## Selection of crystals that contain niobium by formation energy

The aim was to find which of 10 crystals that contain niobium had a formation energy of -2.374 eV/atom, within 0.100 eV/atom. The formation energy was calculated for one candidate at a time with PBE in GPAW 26.7.0.

The mean atomic mass was available for all candidates before the search and is shown in the following table.

| candidate | structure | mean atomic mass (u) |
|---|---|---|
| NbIn7 | Im-3m | 112.1 |
| NbMo | R-3m | 94.4 |
| NbVB | P3m1 | 51.6 |
| TaNb4C5 | P-6m2 | 61.3 |
| YNbO4 | Imm2 | 41.0 |
| K2TaNbO6 | Fm-3m | 44.8 |
| Ta2NbVGe2 | P3m1 | 108.5 |
| Sr2NbRuO6 | I4/m | 46.5 |
| NbGe2B | R3m | 62.2 |
| NbGe2 | Cmcm | 79.4 |

For crystals that contain niobium, earlier results indicated that the formation energy is mostly higher where the mean atomic mass is higher. This was used to pick candidates.

First, YNbO4 was calculated, giving -3.080 eV/atom.

The value fell short of the target, so the search moved to a higher mean atomic mass, taking NbVB (51.6 u). It gave -0.203 eV/atom.

The straight line through the two latest results met the target at a mean atomic mass of about 43.6 u, and K2TaNbO6, at 44.8 u, was the nearest candidate left. It gave -2.587 eV/atom.

A straight line through the last two results put the target at a mean atomic mass of about 45.4 u. Of the crystals left, Sr2NbRuO6 came nearest (46.5 u), and it gave -2.427 eV/atom.

The search ended here, since this crystal was the one being looked for.